# Determination of the thickness of a film with (10-10) faces at which HgTe (wurtzite) attains a target band gap

For HgTe (wurtzite), the thickness of a film with (10-10) faces giving a band gap of 1.0 eV, with a tolerance of 0.1 eV, was searched for. The calculations were carried out at the PBE level using VASP. The geometries used were obtained from a preceding relaxation with PBEsol. No runs can be carried out except at 4, 8, 12 and 15.9 Å.

The search was started at 12 Å. The result was 0.4 eV.

With the value below the target and only one run available, a second point was required. At 4 Å, 1.0 eV was obtained.

This lies within the tolerance, and the search is ended.